A screen of crystals of two elements by maximum zone-centre phonon frequency without LO shift

Which of 10 crystals of two elements reaches a maximum zone-centre phonon frequency without LO shift of 255 cm⁻¹, to within 10 cm⁻¹? Candidates are calculated in turn with SevenNet-l3i5 in SevenNet 0.13.0.

For each candidate, the volume per atom is known from earlier calculations and appears in the following table.

```
candidate   structure  volume per atom (Å³)
Nb5P6        P6_3/mcm                  16.6
ReW              Cmmm                  15.6
TiH2         fluorite                   7.2
ScIn3      Cu3Au type                  23.3
FeSi            P2_13                  11.0
ZrS2         fluorite                  20.9
HfB         rock salt                  14.1
Mn3Ga           Pm-3n                  11.7
ThN         rock salt                  17.3
WN            WC type                  10.4
```

Within crystals of two elements, those with a larger volume per atom have mostly shown a lower maximum zone-centre phonon frequency without LO shift in earlier results, and the selection follows this rule.

First, Mn3Ga is calculated, giving a maximum zone-centre phonon frequency without LO shift of 327 cm⁻¹.

A value that is too high calls for a larger volume per atom, so HfB, whose volume per atom is 14.1 Å³, is calculated next, giving 503 cm⁻¹.

Contrary to the rule of thumb, HfB takes the value further from the target, which shows that the volume per atom alone does not decide it. The search goes on. With the result above the target, the search moves to a larger volume per atom and takes Nb5P6 (16.6 Å³), which gives 398 cm⁻¹.

Joining the last two points by a straight line gives about 20.0 Å³ as the volume per atom for the target. Among those left, ZrS2 at 20.9 Å³ is nearest, with a result of 227 cm⁻¹.

A value that is too low calls for a smaller volume per atom, so ThN, whose volume per atom is 17.3 Å³, is calculated next, giving 247 cm⁻¹.

This crystal is the one sought, which ends the search after five runs.